The task is to find the pressure at which the volume per atom of ZrTiN2 (P4/mmm) reaches 10.75 Å³, within 0.03 Å³. We answer it with PET-MAD-S 1.6 calculations in UPET. Here the available settings are 0, 2, 4 and 8 GPa, and results exist for no others.

At 8 GPa, the first run gives a value of 10.65 Å³. We know that pressure lowers the volume per atom. With the value so far too low, this tells us to continue with 2 GPa, and that run yields 10.90 Å³.

Taking the last two runs as points on a straight line puts the target at roughly 5.6 GPa. Running at 4 GPa, as near to that as the settings allow, gives 10.82 Å³. The target of 10.75 Å³ lies between the results for 4 GPa and 8 GPa, which are neighbouring settings, yet neither result is within the tolerance. The closer of the two is 4 GPa, with 10.82 Å³, and a straight line between the two results reaches the target at about 5.6 GPa.

The following table gathers the runs from the steps above, kept in the sequence in which they were made.

```
pressure (GPa)  volume per atom (Å³)
8                              10.65
2                              10.90
4                              10.82
```